## Finding the biaxial strain in the (001) plane that gives InN (zinc blende) a target maximum zone-centre phonon frequency without LO shift

At what biaxial strain in the (001) plane does InN (zinc blende) reach a maximum zone-centre phonon frequency without LO shift of 465.51 cm⁻¹, to within 3.00 cm⁻¹? To find out, we run PBE calculations in VASP at several settings. Only the following settings are available for runs: -4.5, -3, -1.5 and 0 %.

Our first setting is 0 %, which gives 431.43 cm⁻¹. With the first run at the end of the range already too low, every remaining candidate lies on one side. The workflow picks −3 % and obtains 466.39 cm⁻¹.

This meets the target within the tolerance. The search took two runs in total. Interpolated between runs, the setting for exactly 465.51 cm⁻¹ comes to about −2.92 %.